HfO2 (P4_2/nmc), birefringence. Want -0.098, within 0.001. Will scan share of Hf replaced by Sn. PBEsol calculations in the unnamed code. The available settings are 0, 25, 50 and 75 %. Nothing in between can be run.

Run 1, at 25 %, gives -0.100. Too low. One run does not show which way to go. Second run at 50 %: -0.098. That is within the tolerance. We stop here.